At which strain along [001] under uniaxial stress does CuSnO2 (P4mm) attain a density of 5.620 g/cm³, within 0.010 g/cm³? The question was addressed by a series of PBE+D3(BJ) calculations in VASP 6.6.1. Of all conceivable settings, runs are possible only at 0, +1.5, +3 and +4.5 %.

An initial calculation at 0 % resulted in 5.816 g/cm³. Because stretching a crystal usually lowers its density, a result that is too high indicates on which side the next setting lies. +3 % was therefore run, giving 5.682 g/cm³.

From a straight line through the last two points, the target is expected at approximately +4.4 %, so the nearest available setting, +4.5 %, was used next, giving 5.614 g/cm³. This is within the tolerance of the target, and the search was ended after three runs.